The question is which biaxial strain in its plane brings the minimum direct gap of GeBiSbTe4 (single layer) to 0.851 eV, within 0.005 eV. Each run uses GLLB-SC in GPAW. The geometries come from an earlier relaxation with PBEsol. Only the settings -0.5, 0, +0.5 and +1 % are available for runs.

At 0 %, the result is 0.918 eV. The value exceeds the target, and the right direction is not yet clear. At +0.5 %, the result is 0.880 eV. On a straight line through the last two points, the target lies at about +0.88 %. A run at the nearest setting, +1 %, gives 0.852 eV. The result lies within tolerance, and the search is complete after three runs.